Which of 10 crystals that contain calcium has an effective hole mass of 0.49 mₑ, within 0.07 mₑ? I calculate the effective hole mass with r2SCAN in GPAW, one candidate at a time. For each candidate, the band gap is known from earlier calculations and is given here.

| candidate | band gap (eV) |
|---|---|
| Ca4As2O (I4/mmm) | 1.60 |
| Ca2Mg4Bi3P (P3m1) | 0.97 |
| Ca2ScNbO6 (P4/mmm) | 1.74 |
| BaCaCu4O4 (I-4m2) | 1.84 |
| CaCdHg6S8 (P-42m) | 0.61 |
| CaCd2P2 (P-3m1) | 1.31 |
| CaBrCl (Cmmm) | 5.38 |
| CaZn2As2 (P-3m1) | 0.88 |
| CaTe (rock salt) | 1.98 |
| CaMg2N2 (P-3m1) | 2.77 |

Earlier results for crystals that contain calcium show that those with a larger band gap mostly have a larger effective hole mass. I use this to guide my choice.

1. My first calculation is for CaCd2P2, and it gives 0.22 mₑ.
2. The result lies below the target. Next I take Ca4As2O, with a larger band gap of 1.60 eV, and obtain 0.50 mₑ.

So this is the crystal the search was after, and I stop here.